# Finding the biaxial strain in the (100) plane that gives a target in-plane stress for Sb2S3 (Pnma)

For Sb2S3 (Pnma), I searched for the biaxial strain in the (100) plane that gives an in-plane stress of 1.17 GPa within 0.10 GPa, using r2SCAN+D3(BJ) in VASP 6.6.1. Only -1.5, -0.75, +0.75 and +1.5 % can be run, and nothing in between.

Starting at +0.75 % gives 0.63 GPa. The value so far is too low. Since more stretching needs more tensile stress, the next setting to try is +1.5 %, which gives 1.22 GPa.

That is close enough to 1.17 GPa to be within the tolerance, so no further runs are needed. Interpolated between the runs, 1.17 GPa exactly corresponds to about +1.436 %.